**Finding the biaxial strain in its plane that sets the mean nearest-neighbour distance of InI (single layer)**

The goal is a mean nearest-neighbour distance of 3.1713 Å for InI (single layer), within 0.0010 Å. We vary the biaxial strain in its plane and calculate with PET-OMAD-S in UPET. Calculations are available only at -1.6, -0.8, 0, +0.8 and +1.6 %.

We start at 0 %. This gives 3.1680 Å. This falls short of the target. A single run gives no direction. At +0.8 %, the result is 3.1601 Å. The direction was wrong. So we turn back and run at −0.8 %. It gives 3.1747 Å. Results for −0.8 % and 0 % enclose the target of 3.1713 Å. These settings are neighbours, and both miss the tolerance. The best result is 3.1680 Å, for 0 %. Interpolating linearly gives an estimate of about −0.39 %.